We want a density of 8.668 g/cm³ for Fe3Co2Cu7 (P-4m2), within 0.050 g/cm³. The setting to change is the pressure. All runs are EAM calculations in LAMMPS. The available settings are 0, 4, 8 and 16 GPa. Runs at any other setting are not possible.

Our first calculation is at 0 GPa. It yields 8.575 g/cm³. With the value too low, and knowing that pressure raises the density, we choose 8 GPa. This run gives 9.071 g/cm³.

The target lies between the results at 0 GPa and 8 GPa. So we try 4 GPa, which lies between them. It gives 8.832 g/cm³. So none of the available settings works. The results for the neighbours 0 GPa and 4 GPa enclose 8.668 g/cm³, yet both lie outside the tolerance. The nearer one is 0 GPa, with 8.575 g/cm³. A straight line through both results reaches 8.668 g/cm³ near 1.4 GPa.

The next table gives every run from this text, from first to last.

```
pressure (GPa)  density (g/cm³)
0                         8.575
8                         9.071
4                         8.832
```